At which biaxial strain in the (001) plane does the volume per atom of Ti4CN3 (C2/m) reach 9.37 Å³, within 0.01 Å³? Calculations with GFN1-xTB in tblite answer this. We can run at 0, +0.75, +1.5 and +2.25 % and at no other setting.

First result: 9.61 Å³, at +2.25 %. The current value is too high. Stretching a crystal usually gives it more volume, so +1.5 % is the next choice, and it gives 9.53 Å³. A linear estimate from the last two runs puts the target at about 0.00 %, so we run the closest setting, 0 %, and get 9.37 Å³. The target, 9.37 Å³, is met within tolerance, and the search ends.